Target: a density of 8.26 g/cm³ for CuSn (NiAs type), within 0.02 g/cm³. The pressure is varied in PBEsol runs with the unnamed plane-wave code. We can run at 0, 2, 4 and 6 GPa only.

Starting at 6 GPa gives 8.75 g/cm³. Because pressure raises the density, a value that is too high points to 4 GPa as the next setting. It gives 8.60 g/cm³. From the last two runs, a straight line points to about -0.5 GPa. Running at the nearest setting, 0 GPa, gives 8.27 g/cm³. With 8.27 g/cm³ at 0 GPa, the target is reached after three runs.